### The density of ZnAlPt6 (P4/mmm) as a function of share of Pt replaced by Pd

The question is which share of Pt replaced by Pd gives ZnAlPt6 (P4/mmm) a density of 16.1 g/cm³, within 0.4 g/cm³. Runs at several settings with PBEsol in VASP answer it. For reference, the available settings are 0, 16.7, 41.7, 83.3 and 100 %, and no others.

The search starts at 83.3 %, with a result of 11.9 g/cm³. With the value too low and only one point so far, we add a run at 41.7 %, which gives 15.0 g/cm³.

A linear estimate from the last two runs puts the target near 27 %. The closest setting that can be used is 16.7 %, and it gives 16.8 g/cm³. Neither 16.7 % nor 41.7 % gives a result within the tolerance, although the target of 16.1 g/cm³ lies between them and they are neighbours. The closer of the two is 16.7 %, at 16.8 g/cm³. Linear interpolation puts the target at about 26 %.

All runs described so far appear in the following table, in the order they were carried out.

| share replaced (%) | density (g/cm³) |
|---|---|
| 83.3 | 11.9 |
| 41.7 | 15.0 |
| 16.7 | 16.8 |